The question here is at which thickness of a film with (11-20) faces the ionisation energy of LiGaTe2 (R3m) reaches 5.426 eV, within 0.020 eV, and calculations with PBE in the unnamed plane-wave code are used to answer it. The search is confined to the settings 6.6, 11, 15.4 and 19.8 Å, since these are the only ones at which a run can be made.

Starting at 11 Å, one obtains 5.209 eV.

The result falls short of the target. With only one run it is not yet known which way the setting should change, so a second run follows at 6.6 Å, and it yields 5.421 eV.

This meets the target 5.426 eV within the tolerance, which concludes the search after two runs.